Problem: at which pressure does the volume per atom of ReSnSeS3 (P3m1) reach 21.798 Å³, within 0.040 Å³? Calculations with rVV10 in VASP 6.6.1 answer this. The calculations are restricted to the settings 0, 0.5, 1 and 1.5 GPa.

The search begins at 0 GPa, where the value is 22.123 Å³. The last result is too high, and pressure lowers the volume per atom. Accordingly, 1 GPa is tried next. It yields 21.558 Å³.

Fitting a straight line to the last two runs gives roughly 0.58 GPa. The closest setting is 0.5 GPa, where the value is 21.817 Å³. The result lies within the tolerance, and the search stops here, after three runs.